## The strain along [001] under uniaxial stress at which Ca3TeC (Pm-3m) reaches a chosen maximum zone-centre phonon frequency without LO shift

Using PBEsol in GPAW 26.7.0, we calculate the maximum zone-centre phonon frequency without LO shift of Ca3TeC (Pm-3m) at several values of the strain along [001] under uniaxial stress until it reaches 419 cm⁻¹, within 3 cm⁻¹. Calculations are available only at -2.25, -1.5, -0.75 and 0 %, so the answer has to be chosen from among these settings.

We begin at 0 % and obtain 361 cm⁻¹.

We started at one end of the available settings, and the value there is too low. Only the settings on the opposite side can help, so the next run uses -1.5 % and yields 397 cm⁻¹.

A linear estimate based on the last two runs gives about -2.42 %. The nearest possible setting, -2.25 %, yields 420 cm⁻¹.

The result agrees with 419 cm⁻¹ to within the tolerance, and no further runs are needed.

The table below lists every run described above, in the order in which it was carried out.

| strain (%) | max. phonon at Γ, no LO shift (cm⁻¹) |
|---|---|
| 0 | 361 |
| -1.5 | 397 |
| -2.25 | 420 |